**Substitution energy of phosphorus-doped crystals: search for a set value**

Target: a substitution energy of 5.5 eV within 0.1 eV. Candidates: 12 phosphorus-doped crystals. Calculations: MACE-MPA-0, MACE 0.3.16, one at a time. The change in volume per atom of each candidate is known from earlier calculations:

```
candidate,crystal structure,defect,change in volume (%)
Si5Ge3,Pm,"P-doped, cell of 32 atoms",-0.80
Cd3Hg3Se4S2,P3m1,"P-doped, cell of 36 atoms",-0.77
Pd2Te2SeS,Pm,"P-doped, cell of 24 atoms",-1.25
Si3Sn,P-3m1,"P-doped, cell of 32 atoms",-0.40
Ti5Se4,I4/m,"P-doped, cell of 27 atoms",-0.56
Ti2CS,P6_3/mmc,"P-doped, cell of 32 atoms",2.26
ZnGa2O4,spinel,"P-doped, cell of 28 atoms",4.09
NbN,WC type,"P-doped, −0.5% biaxial strain in the (0001) plane, cell of 54 atoms",0.95
MoSiC2,P-4m2,"P-doped, cell of 32 atoms",-2.03
Si4GeC3,Amm2,"P-doped, cell of 32 atoms",-1.67
Ti4C3N,R-3m,"P-doped, cell of 32 atoms",3.25
BaRh2As2,I4/mmm,"P-doped, cell of 25 atoms",-0.74
```

Trend for phosphorus-doped crystals from earlier results: larger change in volume per atom, mostly higher substitution energy. The candidates are chosen accordingly. Run 1, P-doped Ti2CS: 0.3 eV. Too low. Next candidate, larger in change in volume per atom: P-doped ZnGa2O4 (4.09 %), with 5.5 eV. This meets the target of 5.5 eV, so the search ends with this crystal.